We run SevenNet 0.13.0 with SevenNet-0 on CaRuO3 (Pnma) and change the strain along [001] under uniaxial stress until the volume per atom lands on 11.64 Å³, within 0.01 Å³. Here the calculations cover -4.5, -3, -1.5 and 0 % and no other settings.

At 0 %, our first calculation gives 11.75 Å³. Right now we are too high. Here the physics helps: stretching a crystal usually gives it more volume. That points us to -3 %, which gives 11.64 Å³. That is within the tolerance, so we stop here after two runs.